At what pressure does the density of NbN (WC type) come to 8.36 g/cm³, within 0.01 g/cm³? To find out, calculations were run with MACE-MPA-0 in MACE 0.3.16. Calculations are available only at the settings 0, 3, 6, 9 and 12 GPa.

The search begins at 9 GPa, where the result is 8.30 g/cm³.

At this stage the value was too low. It is known that pressure raises the density. The search therefore turned to 12 GPa, and the result was 8.36 g/cm³.

This meets the target of 8.36 g/cm³ within the tolerance, and the search concludes after two runs.